# Search for a chosen maximum zone-centre phonon frequency without LO shift among crystals of two elements

A maximum zone-centre phonon frequency without LO shift of 290 cm⁻¹, within 10 cm⁻¹, is sought among 10 crystals of two elements. Candidates are calculated one after another with r2SCAN in VASP 6.6.1. The table lists the candidates with their known mean atomic mass.

| candidate | structure | mean atomic mass (u) |
|---|---|---|
| AlAg | WC type | 67.4 |
| SiSn | zinc blende | 73.4 |
| MgSn | R-3m | 71.5 |
| CdO | P4_2/mnm | 64.2 |
| CoS | NiAs type | 45.5 |
| OsSb2 | Pnnm | 144.6 |
| TaP | rock salt | 106.0 |
| SiGe | P-6m2 | 50.4 |
| YSb | rock salt | 105.3 |
| TiBi | NiAs type | 128.4 |

For crystals of two elements, earlier results link a higher mean atomic mass with a lower maximum zone-centre phonon frequency without LO shift in most cases. The choice of the next candidate followed this rule.

First, YSb is tried. It gives a maximum zone-centre phonon frequency without LO shift of 159 cm⁻¹. This is too low. A crystal with a lower mean atomic mass is next. This is CdO, with a mean atomic mass of 64.2 u. It gives 500 cm⁻¹. This is too high. A crystal with a higher mean atomic mass is next. This is SiSn, with a mean atomic mass of 73.4 u. It gives 349 cm⁻¹. Of the values computed in three runs, the one for SiSn (349 cm⁻¹) came closest. By those results and the search rule, the wanted crystal should have a mean atomic mass between 73.4 u and 105.3 u. No untried candidate falls there, so the search ends without a result.